Target: a band gap of 1.20 eV, within 0.10 eV, among 10 crystals that contain gallium. Each candidate is calculated in turn with PBEsol in Quantum ESPRESSO 7.5.

The table below lists the formation energy of each candidate, taken from earlier calculations.

```
candidate,structure,formation energy (eV/atom)
Al2GaF9,P-3m1,-3.2365
Sr6GaN5,P6_3/mcm,-0.7137
La2ScGaO6,Fm-3m,-3.1029
YAlGa2P4,Pm,-0.4958
AlGa4As2P3,R3m,-0.3924
Ga4InSb5,I-4m2,-0.1017
GaCo2NiN,P4/mmm,-0.2157
AlGa5Sb3As3,R3,-0.1757
Al2GaB2N5,R3m,-0.9092
Al3GaS6,R-3,-0.9609
```

As earlier results for crystals that contain gallium show, a higher formation energy usually means a smaller band gap. Candidates are chosen with this in mind.

1. Starting with La2ScGaO6 gives a band gap of 3.05 eV.
2. With the result too high, the search moves to Al3GaS6, whose formation energy is -0.9609 eV/atom, a higher value. It yields 1.25 eV.

This is the crystal the search was looking for, so it ends here.